## Determination of the biaxial strain in the (001) plane giving a set in-plane stress for Al2SbAs (P-4m2)

Question: at which biaxial strain in the (001) plane does the in-plane stress of Al2SbAs (P-4m2) reach -1.543 GPa, within 0.200 GPa? Answered by calculations with PBEsol in Quantum ESPRESSO. The admissible settings are -2, -1, +1 and +2 %, and no others.

First result, at -1 %, is -0.960 GPa. Result so far: too high. Known relation: more stretching needs more tensile stress. Next setting accordingly: -2 %. Value: -1.982 GPa. Search ended without a match. Adjacent settings -2 % and -1 % bracket -1.543 GPa, yet neither is within the tolerance. The nearer result is that of -2 %, -1.982 GPa. By linear interpolation, the target would be reached at about -1.6 %.